We seek the number of layers at which GeS (Pnma) has a mean nearest-neighbour distance of 2.4747 Å, to within 0.0010 Å, and we use rVV10 in the unnamed code to find it. The setting must come from the list 1, 2, 3 and 4 layers, as these are the only values at which a run is possible.

A first calculation at 4 layers returns 2.4773 Å.

An extreme setting starts the search, and its result exceeds the target. This leaves candidates on one side only. Among them, 3 layers comes next and gives 2.4741 Å.

The value falls within the tolerance, which concludes the search.